At which biaxial strain in the (001) plane does the minimum direct gap of NiSi3P4 (I-42m) come to 0.452 eV, within 0.005 eV? This is answered by PBEsol calculations carried out in VASP. Results can be obtained at -1, 0, +1 and +2 % and at no intermediate or additional settings.

A first run is made at -1 %, giving 0.509 eV. With the end of the range already tried and found too high, the remaining settings all lay on one side. Of these, 0 % was chosen next. It gave 0.481 eV. The linear estimate based on the last two runs is +1.0 %. Taking the nearest available setting, +1 %, yields 0.453 eV. Since the target is reached within the tolerance, the search is complete.